# Band gap across crystals of space group C2/m that contain nitrogen

The aim is a band gap of 1.88 eV, within 0.09 eV, among 11 crystals of space group C2/m that contain nitrogen. Each candidate gets its own r2SCAN calculation in VASP 6.6.1. Before these calculations, all crystal structures had been relaxed with PBE. Below, each candidate with its mean atomic mass, which is known beforehand.

```
candidate   mean atomic mass (u)
ZrNb2N3                     53.2
W5Mo3N8                     82.4
Nb3Cr2N5                    45.3
MnSnN2                      50.4
Sc2Al3GaN6                  27.1
NbNO                        41.0
Zr2TiN3                     45.4
ScAlInN3                    38.1
YSc2In2N5                   47.8
Y5InN6                      53.6
Zr2TiNbN4                   47.4
```

Within crystals of space group C2/m that contain nitrogen, earlier results mostly pair a higher mean atomic mass with a smaller band gap. The selection follows this.

1. Starting with Y5InN6, the result is 1.15 eV.
2. With the value too low, Nb3Cr2N5 comes next for its lower mean atomic mass of 45.3 u, and it gives 0.00 eV.
3. The result for Nb3Cr2N5 moved away from the target, against the rule of thumb, so mean atomic mass is not all that counts. The search goes on. With the value too low, Sc2Al3GaN6 comes next for its lower mean atomic mass of 27.1 u, and it gives 2.25 eV.
4. With the value too high, ScAlInN3 comes next for its higher mean atomic mass of 38.1 u, and it gives 2.74 eV.
5. Moving on, since the result for ScAlInN3 went away from the target and does not fit the tendency. The mean atomic mass does not settle everything. With the value too high, NbNO comes next for its higher mean atomic mass of 41.0 u, and it gives 1.92 eV.

Close enough to 1.88 eV. This crystal is the one, found after five runs.